### Search for a target Debye temperature among crystals that contain nitrogen

The aim is to find, among 12 crystals that contain nitrogen, one with a Debye temperature of 500.1 K to within 10.0 K. Candidates are calculated one after another using PET-OMat-S in UPET. The following table lists the volume per atom of each candidate, known from earlier calculations.

```
candidate  structure  volume per atom (Å³)
Ti2VC2N         I4mm                  9.62
TaMo3N4         R-3m                 10.37
Y2ScIn5N8         Pm                 13.29
YSc2In3N6         C2                 12.84
AlGa2AsN2         Pm                 15.63
TaW3N4         P-3m1                 10.48
Zr2HfN3     P6_3/mmc                 12.01
Ge3N4          Fd-3m                 10.24
TaVCN           Pmm2                 10.14
Y2Sc4GaN7        R3m                 12.17
Y2Al3GaN6         P1                 12.84
ZrHfN2        P4/nmm                 11.89
```

Previous results show a trend within crystals that contain nitrogen: a larger volume per atom mostly goes with a lower Debye temperature. The search uses this to choose. For the first candidate, Zr2HfN3, the Debye temperature comes out as 561.1 K. Because the last result is too high, YSc2In3N6 is chosen next for its larger volume per atom, 12.84 Å³. It yields 537.6 K. A larger volume per atom is needed after this high result, and Y2ScIn5N8, at 13.29 Å³, is calculated next, giving 495.7 K. The result matches the target of 500.1 K within the tolerance, so this is the crystal that was looked for.